Adjustment of biaxial strain in the (001) plane to reach the required mean nearest-neighbour distance of SrO2 (Cmcm)

At which biaxial strain in the (001) plane does the mean nearest-neighbour distance of SrO2 (Cmcm) come to 1.8483 Å, within 0.0020 Å? PBEsol calculations in VASP were used to find out. The calculations could be set up at -1, 0, +1 and +2 % and at no other settings.

A first calculation at 0 % returned 1.8248 Å. The last result was too low. The next setting, +1 %, was chosen on the side indicated by the fact that stretching a crystal usually moves its atoms apart. It gave 1.8371 Å. A straight line through the last two runs reached the target at about +1.9 %. The nearest available setting was +2 %, which gave 1.8481 Å. This satisfied the target value, 1.8483 Å, within the tolerance. The search was stopped after three runs.

A complete log of the runs, in order of execution, follows.

| strain (%) | mean nearest-neighbour distance (Å) |
|---|---|
| 0 | 1.8248 |
| 1 | 1.8371 |
| 2 | 1.8481 |